The question addressed here was at which share of V replaced by W the mean nearest-neighbour distance of V (bcc) would equal 2.59 Å to within 0.01 Å. It was answered with PET-OMat-S calculations in UPET. The grid of settings comprised 0, 25, 50, 75 and 100 % only.

At 50 %, the initial calculation yielded 2.67 Å.
A second run was needed to determine the direction, because the value was too high. At 75 % it gave 2.72 Å.
A linear estimate from the last two runs placed the target near 10 %, so the next run was made at 0 %, the closest available setting. It gave 2.59 Å.
The value was within the tolerance, and the search was complete after three runs.